Density of MnFeCoNi5 (Pmm2) as a function of biaxial strain in the (001) plane

Task: find the biaxial strain in the (001) plane that brings the density of MnFeCoNi5 (Pmm2) to 9.02 g/cm³ (tolerance 0.01 g/cm³). Method: PBEsol, program: VASP 6.6.1. The calculations are restricted to the settings -0.5, 0, +0.5 and +1 %.

A first calculation at 0 % returns 8.99 g/cm³. The current result is too low. It is known that stretching a crystal usually lowers its density. The search therefore moves to −0.5 %, which yields 9.02 g/cm³. The result lies within the tolerance, and the search stops here, after two runs.